The target is a density of 7.880 g/cm³ for VWO4 (Cmmm), with a tolerance of 0.009 g/cm³. We vary the strain along [100] under uniaxial stress and compute each setting with WC in SIESTA. We restrict the calculations to the settings -2.4, -1.2, 0, +1.2 and +2.4 %, since the setup admits no others.

We start at +1.2 % and obtain 7.837 g/cm³. The current value is too low. Since stretching a crystal usually lowers its density, the search moves to −1.2 %, which gives 7.925 g/cm³. A straight line through the last two runs reaches the target at about 0.0 %. The nearest available setting is 0 %, and it gives 7.882 g/cm³. The value falls within the tolerance. We stop the search.

The table that follows gives the complete list of runs, ordered as we perform them.

```
strain (%)	density (g/cm³)
1.2	7.837
-1.2	7.925
0	7.882
```